## Finding a crystal with a chosen elastic constant C11 among crystals that contain cadmium

This search goes through 8 crystals that contain cadmium to find one with an elastic constant C11 of 64.33 GPa within 1.00 GPa. The calculations use Stillinger-Weber in LAMMPS, one crystal at a time. For each candidate, the volume per atom is already known from previous calculations. The values are:

| candidate | structure | volume per atom (Å³) |
|---|---|---|
| Cd8Te4SeS3 | P3m1 | 29.53 |
| Cd5HgTe4Se2 | P3m1 | 31.85 |
| CdHg2Te3 | P3m1 | 33.79 |
| Cd4HgTe5 | I-4 | 33.92 |
| CdHg2Te2Se | P3m1 | 31.87 |
| Zn3Cd2Te2S3 | R3m | 24.98 |
| Cd2Hg5Se7 | R3m | 28.01 |
| Cd5Se4S | R3m | 27.09 |

Since earlier results for crystals that contain cadmium show that a larger volume per atom mostly goes with a lower elastic constant C11, the volume per atom serves as a guide in this search.

1. For Zn3Cd2Te2S3, the first crystal calculated, the result is 139.94 GPa.
2. To bring the value down, we go to a larger volume per atom. The candidate Cd4HgTe5, at 33.92 Å³, gives 64.64 GPa.

This crystal therefore meets the requirement, which completes the search.